This brief searches 11 crystals that contain zirconium for an effective electron mass of 0.26 mₑ within 0.05 mₑ. Candidates are calculated one by one with SCAN in VASP 6.6.1. The geometries used were relaxed with r2SCAN in advance.

The band gap of each candidate, from earlier calculations, is listed below.

| candidate | structure | band gap (eV) |
|---|---|---|
| BaSrZr2O6 | P4/mmm | 3.788 |
| Ba3Zr2HfO9 | P4/mmm | 3.769 |
| Zr3GeO8 | Amm2 | 3.248 |
| BaZrO3 | I4/m | 3.665 |
| ZrGeO4 | P-4m2 | 1.550 |
| ZrSiGeO6 | P2 | 5.062 |
| ZrO2 | C2/m | 4.913 |
| LaZrNO2 | I2_12_12_1 | 2.660 |
| ZrSi3Ge2N8 | Pm | 2.845 |
| Zr3SiO8 | Amm2 | 3.984 |
| Zr3HfO8 | Amm2 | 4.663 |

The choice is guided by earlier results for crystals that contain zirconium: where the band gap is larger, the effective electron mass is mostly larger too.

A first calculation, for Zr3SiO8, gives 1.32 mₑ.

The last result is too high, so a crystal with a smaller band gap comes next: LaZrNO2, at 2.660 eV. It gives 0.67 mₑ.

By a linear estimate, the target corresponds to a band gap of about 1.825 eV. Of the remaining candidates, ZrGeO4 is closest at 1.550 eV. Its result is 0.29 mₑ.

Close enough to 0.26 mₑ, so this crystal is the one looked for.